At which biaxial strain in the (001) plane does the effective electron mass of ZrHfO4 (Pmmn) reach 1.03 mₑ, within 0.01 mₑ? This question is answered by calculations with r2SCAN in VASP 6.6.1. Each run must use one of the following settings: -1.5, -0.75, 0, +0.75 and +1.5 %.

Starting at 0 %, the value comes out as 1.00 mₑ. This is too low. Since a single run does not show in which direction to proceed, a second run is made at +1.5 %. It gives 0.95 mₑ.

The last two runs suggest, by a linear estimate, a setting of about −0.90 %. The closest one available is −0.75 %, and it yields 1.03 mₑ. This agrees with the target of 1.03 mₑ within the tolerance, which concludes the search after three runs.